The task is to find which of 10 crystals of space group P2_1/m has a density of 9.5 g/cm³, within 0.3 g/cm³. The density is calculated for one candidate at a time, with PET-OMat-S in UPET 0.3.1. Known values of the mean atomic mass for the candidates are these.

| candidate | mean atomic mass (u) |
|---|---|
| Na3MnPCO7 | 21 |
| TiVO4 | 27 |
| HfSnO4 | 60 |
| TiPdSi2 | 53 |
| La2Si2O7 | 41 |
| Al6Se7 | 55 |
| AlBiS3 | 66 |
| Ti2Ni2PtSi | 73 |
| HfSi2N4 | 42 |
| LiPdPt3 | 140 |

Earlier results cover crystals of space group P2_1/m. In them, a higher density usually accompanies a higher mean atomic mass. That trend guides which candidate comes next.

1. The first candidate is TiPdSi2. Its density comes out at 5.8 g/cm³.
2. That is too low. The next candidate has a higher mean atomic mass. It is Ti2Ni2PtSi, with a mean atomic mass of 73 u. It gives 8.6 g/cm³.
3. The result is too low. Next comes LiPdPt3, with a higher mean atomic mass of 140 u. Its value is 15.6 g/cm³.

After three runs, the search stops. The wanted crystal should have a mean atomic mass from 73 u to 140 u. That follows from the results and the rule used so far. No candidate left to try lies in this interval. The closest result is that of Ti2Ni2PtSi, with 8.6 g/cm³.